## LaClO (P4/nmm): reaching a target birefringence by varying the share of La replaced by Lu

This search concerns LaClO (P4/nmm). We want its birefringence to come to -0.22, within 0.01, by choosing the share of La replaced by Lu. Each setting is calculated with PBE in VASP. Settings in between cannot be run. The allowed settings are 0, 25, 75 and 100 %.

We start at 0 %. The result is -0.06. The first run was made at an extreme setting. Its result was too high. That leaves only the settings on one side. The next choice is 75 %, which gives -0.18. By a straight line through the last two points, the target lies at about 100 %. We run at 100 %, the nearest setting. This gives -0.22. The tolerance is met. The search took three runs in total.